**Matching a prescribed formation energy within crystals of space group R3**

This section identifies which of 10 crystals of space group R3 has a formation energy of -0.4111 eV/atom, within 0.0900 eV/atom. The formation energy is calculated for one candidate at a time with PBEsol in the unnamed code. Values of mean nearest-neighbour distance for the candidates, obtained in earlier calculations, are collected in the table below.

```
candidate   mean nearest-neighbour distance (Å)
KLiTaNbO6                                 1.993
ZrHf3WMoN6                                2.217
Al3InS6                                   2.397
LiTi2BiO6                                 1.935
Ru4Si3C                                   2.191
TiIn3O6                                   2.052
Ce2CdSnO6                                 2.252
CoNi3Ge4                                  2.405
MgZnW2O6                                  1.989
NaTi2BiO6                                 1.965
```

Earlier results for crystals of space group R3 show that those with a larger mean nearest-neighbour distance mostly have a higher formation energy. This trend guides the choice of candidates.

The first candidate is NaTi2BiO6, with a formation energy of -2.4984 eV/atom.

This is too low, so a crystal with a larger mean nearest-neighbour distance is taken next: Al3InS6, whose mean nearest-neighbour distance is 2.397 Å. It gives -0.9671 eV/atom.

As the result falls short of the target, the next candidate has a larger mean nearest-neighbour distance. This is CoNi3Ge4, at 2.405 Å, which gives -0.2440 eV/atom.

The search ended without a match. The results so far and the rule that guided the search place the wanted crystal at a mean nearest-neighbour distance between 2.397 Å and 2.405 Å, but none of the untried candidates lies in that range. The closest result was that of CoNi3Ge4, at -0.2440 eV/atom.